## Progress on finding the thickness of a film with (10-10) faces that gives InP (wurtzite) the wanted electron affinity

We have been determining, by calculation with PBEsol in VASP, which thickness of a film with (10-10) faces gives InP (wurtzite) an electron affinity of 3.545 eV to within 0.030 eV. Our runs are restricted to 3.6, 7.2, 10.8 and 14.4 Å, which means any answer must come from among these points.

A first run at 10.8 Å yielded 4.127 eV. Since the value was above the target and one run alone gave no indication of direction, we tried 14.4 Å next and obtained 4.221 eV. The direction turned out to be wrong, so the following run went the other way, to 7.2 Å, where we found 4.011 eV. That step was in the right direction but fell short, and going on to 3.6 Å gave 3.555 eV. The result matches the target of 3.545 eV within the tolerance, and with four runs made the search was finished.